Our task is to find the biaxial strain in the (001) plane at which MoSi2 (I4/mmm) has a strain normal to the plane of −0.72 %, within 0.08 %. Calculations with r2SCAN, run in the unnamed plane-wave code, will answer it. We can carry out runs at -2.4, -1.2, +1.2 and +2.4 % and at no other settings.

The first run, at −1.2 %, gives 0.44 %. So far the value is too high. Physics gives a clear hint here: a crystal that is stretched in a plane usually gets thinner across it. Following that hint, we move to +2.4 % and obtain −0.75 %. That is close enough to the target of −0.72 %, so we stop. An exact value of −0.72 % would lie, by interpolation, at about +2.31 %.